Question: which of 15 crystals of two elements has a minimum direct gap of 5.38 eV, within 0.20 eV? The minimum direct gap is calculated with PBE0@PBE in GPAW, one candidate at a time. The atomic positions and cells were relaxed with PBEsol before this step. For each candidate the mean atomic mass is available in advance:

```
candidate,structure,mean atomic mass (u)
Y2O3,C2/m,45.2
CdTe,zinc blende,120.0
CdTe,wurtzite,120.0
WO3,P6/mmm,58.0
Al2S3,Cc,30.0
BaH2,Pnma,46.4
CaS,rock salt,36.1
NaCl,rock salt,29.2
SiO2,C2,20.0
SrTe,rock salt,107.6
SiO2,fluorite,20.0
SiC3,R3m,16.0
SiGe,I-4m2,50.4
InS,Pnnm,73.4
NaC,I4_1/acd,17.5
```

The choice rests on earlier results for crystals of two elements. In these, the minimum direct gap mostly falls as the mean atomic mass rises.

The first candidate is CaS. Its minimum direct gap comes out at 5.12 eV.

The last result is too low. So a crystal with a lower mean atomic mass is next: Al2S3, with 30.0 u. It gives 4.78 eV.

With Al2S3 the result got worse, not better. So the mean atomic mass is not the whole story. The search continues. Since the result is too low, the next candidate has a lower mean atomic mass. This is NaC, with 17.5 u. Its result: 5.49 eV.

This is the crystal that was sought.